The question is which strain along [110] under uniaxial stress brings the volume per atom of W3MoO12 (I4mm) to 13.69 Å³, within 0.01 Å³. Runs with LDA in VASP are used to find it. The search is restricted to -1, 0, +1 and +2 %, since runs are possible at these settings alone.

The search begins at 0 %, which gives 13.65 Å³. It is known that stretching a crystal usually gives it more volume. With the current value too low, this fixes the side on which the next setting lies. The run at +2 % gave 13.73 Å³. The last two runs suggest, by a linear estimate, a setting of about +1.0 %. The closest available one is +1 %. It gives 13.69 Å³. With this result, the target of 13.69 Å³ is met within the tolerance. The search is complete.